The aim is the biaxial strain in the (10-10) plane at which the net spin moment per atom of FeCo2 (R3m) comes to 1.97 μB, within 0.01 μB. The runs use vdW-DF2 in SIESTA 5.4.2. Before these calculations, all structures had been relaxed with PBEsol. Calculations are available only at -3, -1.5, 0, +1.5 and +3 %.

The first run, at 0 %, gives 1.87 μB. This is too low, and a single run does not show which way to go. A second run at -1.5 % gives 1.82 μB. Drawing a straight line through the last two points puts the target near +3.0 %. At +3 %, the nearest available setting, the value is 1.97 μB. The value falls within the tolerance, and no further runs are needed.